The aim was to find the strain along [010] under uniaxial stress at which the volume per atom of Al2O3 (C2/m) reached 9.52 Å³, within 0.01 Å³. Calculations with PBEsol in SIESTA 5.4.2 were used. Runs were possible only at -0.5, 0, +0.5 and +1 %.

The first run, at 0 %, gave 9.47 Å³. It is known that stretching a crystal usually gives it more volume. Because the current value was too low, +1 % was chosen next. It gave 9.53 Å³. The result fell inside the tolerance, so no further runs were made. The search took two runs. An interpolation between the runs placed an exact value of 9.52 Å³ at about +0.833 %.